Screening crystals that contain titanium for a prescribed elastic constant C44

The question to be answered is which of 16 crystals that contain titanium has an elastic constant C44 of 125 GPa, within 4 GPa. The elastic constant C44 is calculated for one candidate at a time with SevenNet-0 in SevenNet.

The following values of the volume per atom are available from earlier calculations.

| candidate | structure | volume per atom (Å³) |
|---|---|---|
| Ti2MoN3 | P-3m1 | 9.8 |
| Hf2TiP2O | I4/mmm | 16.0 |
| TiTaSiC | R3m | 13.4 |
| TiCo6Mo | P4/mmm | 11.6 |
| TiNbCo6 | P4/mmm | 11.9 |
| TiPtGe | half-Heusler | 17.9 |
| TiNbCN | P3m1 | 10.8 |
| Ti2Cu3Ag | P3m1 | 14.8 |
| CaTiO2F2 | R3m | 11.5 |
| SrCaTi2O6 | P4/mmm | 12.0 |
| Mg2ZrTiO6 | P4/mmm | 12.8 |
| Hf2Ti2TaN5 | R3m | 10.7 |
| Ba2TiPbO6 | Fm-3m | 14.7 |
| TiNbCr2C2 | P4mm | 11.0 |
| Mg2TiSiO6 | R3 | 9.8 |
| ScTi6Sn6 | P6/mmm | 20.9 |

Among crystals that contain titanium, a larger volume per atom has mostly been found to go with a lower elastic constant C44. The choice of candidates is guided accordingly. A first calculation is made for TiNbCr2C2, giving 65 GPa. Since the result falls short of the target, the next candidate should have a smaller volume per atom. Ti2MoN3 is chosen (9.8 Å³), and 126 GPa is obtained. The search is concluded here, as this crystal gives the required value.